The task was to find, by calculation with PBE in the unnamed code, the biaxial strain in the (001) plane at which LiInO (P4/mmm) has a mean nearest-neighbour distance of 2.195 Å within 0.001 Å. Keep in mind that we can run it at 0, +0.5, +1 and +1.5 %, and at no other setting.

At 0 %, the first calculation gave 2.182 Å. The value so far is too low. Since stretching a crystal usually moves its atoms apart, the next setting belongs on the side that corrects this, so I tried +0.5 %, which gives 2.188 Å. Going by a straight line through the last two points, the target should be reached near +1.08 %. The nearest available setting, +1 %, gave 2.195 Å. This result is close enough to 2.195 Å, so no further runs are needed. The search took three runs in total.